Calculations with PBEsol in Quantum ESPRESSO 7.5 determine at which share of Ca replaced by Sr the lattice parameter a of Ca4Al6O13 (I-43m) reaches 8.9194 Å within 0.0100 Å. Runs exist for 0, 25, 50, 75 and 100 % and for no other setting.

Starting at 0 %, the result is 8.7932 Å. With the first run at an end of the range and its value too low, the remaining candidates all lie on one side. 25 % comes next and yields 8.8584 Å. A straight line through the last two runs reaches the target at about 48 %. The nearest available setting, 50 %, gives 8.9237 Å. The target of 8.9194 Å is thus met within tolerance, after three runs.